The search looks for the strain along [100] under uniaxial stress that brings the volume per atom of BaCaNb2O6 (P4/mmm) to 13.38 Å³ within 0.01 Å³, using PET-MAD-S 1.6 calculations in UPET 0.3.1. Each run must use one of the following settings: 0, +0.75, +1.5 and +2.25 %.

Starting at 0 %, the result is 13.26 Å³. The value is too low, and stretching a crystal usually gives it more volume. The next setting is therefore +0.75 %, with a result of 13.32 Å³. A straight line through the last two runs reaches the target at about +1.50 %. The nearest available setting, +1.5 %, gives 13.38 Å³. This is within the tolerance, so the search ends.